# Determination of the share of Hf replaced by Zr at which Hf2S (P6_3/mmc) attains a given mean nearest-neighbour distance

Calculations with PET-OMat-S in UPET are used to determine the share of Hf replaced by Zr at which the mean nearest-neighbour distance of Hf2S (P6_3/mmc) equals 2.6446 Å, within 0.0010 Å. It is assumed that runs are possible at 0, 37.5, 50, 87.5 and 100 % and at no other settings.

A first run is made at 0 %, and a value of 2.6338 Å is obtained. At the first setting, which lies at one end of those available, the value is too low. It follows that the next candidate is 37.5 %. This run gives 2.6403 Å.

The linear estimate from the last two runs is about 62 %. Since 50 % is the nearest available setting, it is chosen, and it gives 2.6441 Å. The result agrees with the target within the tolerance, so the search is stopped after three runs.

In the table that follows, the runs are reproduced in the sequence in which they were carried out.

| share replaced (%) | mean nearest-neighbour distance (Å) |
|---|---|
| 0 | 2.6338 |
| 37.5 | 2.6403 |
| 50 | 2.6441 |